### Minimum direct gap across crystals that contain tellurium: a targeted search

Target: a minimum direct gap of 2.38 eV ± 0.09 eV. Candidates: 13 crystals that contain tellurium. Method: WC, FLEUR, one candidate per run. Geometries were taken from a prior relaxation with PBEsol.

Known mean atomic mass of the candidates:

```
candidate,structure,mean atomic mass (u)
CaAgTeF,P4/nmm,74
MgTe,wurtzite,76
SnPbTe2,R-3m,145
TeO3,R-3c,44
ZnBeTeSe,R3m,70
CdPbTeS,R3m,120
AlAgTe2,I-42d,98
HgTe,P3_221,164
MgCdTe2,I-42d,98
AlCuTe2,Pmn2_1,86
MgZnTe2,R3m,86
Ca2TeSe,R3m,72
Sr2TeS,R-3m,84
```

Earlier results for crystals that contain tellurium show that those with a higher mean atomic mass mostly have a smaller minimum direct gap. This guides the choice of candidates.

The calculation of Ca2TeSe, as first candidate, yields 2.52 eV.

Too high. Moving to a higher mean atomic mass, the search takes MgTe, whose mean atomic mass is 76 u, and obtains 2.38 eV.

This crystal is therefore the one sought, and no further candidates are examined.